Among 12 crystals with the zinc-blende structure, I search for a band gap of 5.008 eV within 0.100 eV, using r2SCAN+D3(BJ)-ATM in the unnamed plane-wave code for one candidate after another.

For each candidate, the volume per atom is available from earlier calculations:

| candidate | volume per atom (Å³) |
|---|---|
| BSb | 17.89 |
| BAs | 13.56 |
| InAs | 28.16 |
| CdSe | 28.48 |
| GaSb | 28.45 |
| GaS | 24.40 |
| BP | 11.57 |
| ZnS | 19.35 |
| BN | 5.85 |
| ZnSe | 22.46 |
| ZnTe | 28.16 |
| AlP | 20.35 |

For crystals with the zinc-blende structure, a larger volume per atom has mostly gone with a smaller band gap in earlier results, and this guided my choice.

For BSb, the first candidate, I get 0.849 eV. Too low, so next comes BN with a smaller volume per atom of 5.85 Å³, giving 5.009 eV. This crystal meets the target of 5.008 eV, which ends the search.